**A target maximum zone-centre phonon frequency without LO shift among crystals that contain niobium**

Using MACE-MPA-0 in MACE 0.3.16, we calculate the maximum zone-centre phonon frequency without LO shift of 13 crystals that contain niobium one at a time until one comes to 429.92 cm⁻¹, within 20.00 cm⁻¹. For every candidate we already know the mean atomic mass, given in the following table.

```
candidate           mean atomic mass (u)
Ta3Nb3Pb2 (R32)                      154
NbW2Mo2 (C2/m)                       130
NbRh6Ge6 (P6/mmm)                     88
NbW2Si6 (C222)                        70
Ba2NbBiO6 (I4/m)                      67
Sr2NbSnO6 (P4/mmm)                    48
LaYNb2O8 (C2)                         45
HfTiNbN3 (Imm2)                       60
HfNbCrN3 (P3m1)                       61
TiNb2Ru3 (P-3m1)                      89
TiNbV2Si8 (Pmm2)                      39
SrNb2PbO6 (I-42m)                     58
Ti2Nb (Cmcm)                          63
```

Among crystals that contain niobium, a higher mean atomic mass has mostly gone together with a lower maximum zone-centre phonon frequency without LO shift in earlier results. This helps us decide which candidate to try.

SrNb2PbO6 goes first, with a maximum zone-centre phonon frequency without LO shift of 596.03 cm⁻¹.

The result is above the target, so we pick a crystal with a higher mean atomic mass. NbRh6Ge6, at 88 u, gives 300.35 cm⁻¹.

The straight line through the last two results meets the target at a mean atomic mass of about 75 u, so NbW2Si6, with 70 u, comes next. It gives 425.17 cm⁻¹.

Its value matches the target of 429.92 cm⁻¹ within the tolerance, so this is the crystal the search was meant to find.